Using PET-OMAD-S in UPET, we go through 13 crystals that contain scandium one by one, looking for a shear modulus of 116.11 GPa within 5.00 GPa.

From earlier calculations, the formation energy is already known for every candidate:

| candidate | formation energy (eV/atom) |
|---|---|
| Sc2GeTe4 (Cccm) | -0.8032 |
| ScAlN2 (P4/mmm) | -1.5667 |
| LaLu4Sc3S12 (Pm) | -1.8491 |
| YSc5N6 (C2/m) | -2.0344 |
| Sc4Al3N7 (C2/m) | -1.7088 |
| Sc3GaGe (Pm-3m) | -0.2122 |
| Sc2Al2GaN5 (R3m) | -1.3232 |
| Sc4Se3N (Pm-3m) | -1.4742 |
| Sc3InN4 (Pm-3m) | -1.4760 |
| Y2Sc3N5 (C2/m) | -1.9604 |
| ScInN2 (P-3m1) | -0.9548 |
| ScCdGe (P6_3mc) | -0.3834 |
| Y2Sc4InN7 (Cm) | -1.6674 |

Earlier results for crystals that contain scandium show that those with a higher formation energy mostly have a lower shear modulus, which helps choose where to look next.

First up is Sc3GaGe, with a shear modulus of 39.66 GPa.

Too low a value calls for a lower formation energy. The candidate ScInN2, with -0.9548 eV/atom, is calculated next and gives 117.68 GPa.

With that, the crystal we were after is found, after two runs.